Calculations with PBEsol in VASP are used to find at which biaxial strain in the (001) plane the mean nearest-neighbour distance of In3P2N (Pm) equals 2.313 Å, within 0.001 Å. Calculations are available only at -2.4, -1.6, -0.8 and 0 %.

A first run at 0 % yields 2.319 Å. So far the value is too high. It is known that stretching a crystal usually moves its atoms apart, and this points to −0.8 % as the next setting. The calculation there gives 2.313 Å. Since the value is now within the tolerance, no further runs are needed. The search took two runs in all.